For SiO2 (rutile), the minimum direct gap is to reach 7.52 eV, within 0.01 eV. The strain along [110] under uniaxial stress needed for this is found with HSE06@PBE calculations in GPAW. The crystal structures had been relaxed with PBEsol before these calculations. Runs are available only at -3.6, -2.4, -1.2 and 0 %.

The search starts at −2.4 %. This gives 7.72 eV. The result is too high, but one run cannot show which way to move. A second run at −1.2 % gives 7.63 eV. A linear estimate from the last two runs puts the target near +0.3 %. The closest available setting is 0 %, which gives 7.52 eV. This meets the target of 7.52 eV within the tolerance. The search is complete.